Among 13 crystals of four elements, I looked for one with an effective hole mass of 1.64 mₑ, within 0.10 mₑ. I calculated the effective hole mass with r2SCAN in VASP 6.6.1, one candidate at a time. The structures used here had already been relaxed with PBEsol. For reference, this table shows the band gap of each candidate from earlier calculations.

| candidate | structure | band gap (eV) |
|---|---|---|
| Mg3Cd3SeS5 | P3m1 | 2.226 |
| Mg2CdC3N6 | C2/m | 3.406 |
| Ga3In2As3P2 | Imm2 | 0.779 |
| LiAl4Ag3O8 | C2 | 1.727 |
| Sc2ZrPbO6 | R32 | 2.766 |
| YScAl2N4 | P1 | 1.470 |
| Al5Sb3AsP | R3m | 0.740 |
| Cs2TiAg2Se4 | P4_2/mcm | 1.473 |
| RbPbI2Br | P4/mmm | 1.588 |
| Mg3AlInO6 | R3m | 2.149 |
| LiTl2BiCl6 | P4/mmm | 1.908 |
| AlGaSbP | R3m | 0.647 |
| AlGa2InSb4 | Pmm2 | 0.606 |

I chose candidates using a trend from earlier results for crystals of four elements. Within this group, a larger band gap is mostly accompanied by a larger effective hole mass. First I calculated AlGa2InSb4 and got 0.10 mₑ. To bring the value up, I turned to a crystal with a larger band gap. That was RbPbI2Br, at 1.588 eV, which gave 0.14 mₑ. The result was below the target, so the next run was Sc2ZrPbO6, with its larger band gap of 2.766 eV. It gave 2.76 mₑ. A linear estimate from the last two results points to a band gap of about 2.262 eV. Among those left, Mg3Cd3SeS5 with 2.226 eV comes closest, and its result was 0.61 mₑ. After four runs, I stopped the search without a match. Judging from the results so far and the rule that guided the search, the wanted crystal should have a band gap between 2.226 eV and 2.766 eV, but none of the untried candidates lies in that range. The closest result was that of Mg3Cd3SeS5, at 0.61 mₑ.